We ask at which biaxial strain in the (001) plane the Fermi velocity of WMo (CsCl type) reaches 6.269 ×10⁵ m/s, within 0.009 ×10⁵ m/s, and answer this with PBE calculations in VASP 6.6.1. Calculations are available only at the following settings: -0.75, 0, +0.75 and +1.5 %.

A first calculation at +0.75 % gives a value of 6.138 ×10⁵ m/s. As the result is too low and the direction of change is not yet known, a second calculation at +1.5 % follows, giving 6.038 ×10⁵ m/s. Fitting a straight line to the last two results gives an estimate of about -0.23 %. The nearest available choice is 0 %, where the calculation returns 6.249 ×10⁵ m/s.

The last step went in the right direction but not far enough, so the next run goes further, to -0.75 %. It gives 6.271 ×10⁵ m/s. That result is close enough to the target, so no further runs are needed. In total the search took four runs. An interpolation between the runs places the exact value of 6.269 ×10⁵ m/s near -0.682 %.